To identify a crystal with a density of 2.3 g/cm³ (tolerance 0.4 g/cm³) among 8 crystals of space group P-6m2, RPBE calculations were run in VASP 6.6.1 for one candidate at a time.

The mean atomic mass was already known for every candidate and is listed below.

```
candidate	mean atomic mass (u)
AlGaPN	35.42
AlGaAsN	46.41
TiAlW	86.23
AlGaSbN	58.12
LuYIr6B2C2	121.90
HfTaC2	95.87
Na2AlBC2	17.97
LuYIr6B3C	121.80
```

The choice was guided by earlier results for crystals of space group P-6m2, in which a higher mean atomic mass mostly went with a higher density.

A first calculation for LuYIr6B2C2 yielded a density of 15.0 g/cm³. Since the value exceeded the target, the next candidate had a lower mean atomic mass. This was AlGaPN (35.42 u), which gave 3.7 g/cm³. Fitting a straight line to the last two points gave a mean atomic mass of roughly 24.71 u for the target. The candidate nearest to this, Na2AlBC2 (17.97 u), gave 2.3 g/cm³. With this result, the crystal that was looked for had been found.